We search 14 crystals of three elements for one with an effective hole mass of 0.952 mₑ within 0.090 mₑ, calculating effective hole mass with PBEsol in Quantum ESPRESSO 7.5 for one candidate at a time. Earlier calculations give the minimum direct gap of each candidate:

| candidate | structure | minimum direct gap (eV) |
|---|---|---|
| Zr2Hf3O10 | R-3m | 3.692 |
| Si3Ge3N8 | P3 | 3.250 |
| Mg3Te2S | P-3m1 | 1.153 |
| Cs2HgO2 | I4/mmm | 2.316 |
| BeCdF4 | Cmmm | 4.122 |
| Ga4As3P | Amm2 | 0.693 |
| AlGa2As3 | I-4m2 | 0.821 |
| Y5InN6 | P2/m | 0.558 |
| Hf3SiO8 | C2/m | 2.806 |
| AlGa4Sb5 | I-4 | 0.329 |
| WSnO5 | C2 | 2.515 |
| YTlBr4 | Cmmm | 2.762 |
| Al2Ga3As5 | Imm2 | 0.939 |
| YNiSb | half-Heusler | 1.271 |

Previous results for crystals of three elements establish a tendency for the effective hole mass to be larger where the minimum direct gap is larger. The search makes use of this.

The first calculation, for AlGa4Sb5, yields 0.053 mₑ. The value falls short of the target. YNiSb, whose minimum direct gap is larger at 1.271 eV, is calculated next. It gives 0.256 mₑ. The result is too low. Next is a crystal with a larger minimum direct gap: Cs2HgO2, with 2.316 eV. It gives 1.661 mₑ. The search concludes with a negative result. From the values obtained and the guiding rule, the minimum direct gap of the sought crystal is bounded by 1.271 eV and 2.316 eV. No untried candidate falls between these bounds. The closest result, 0.256 mₑ, was obtained for YNiSb, after three runs in total.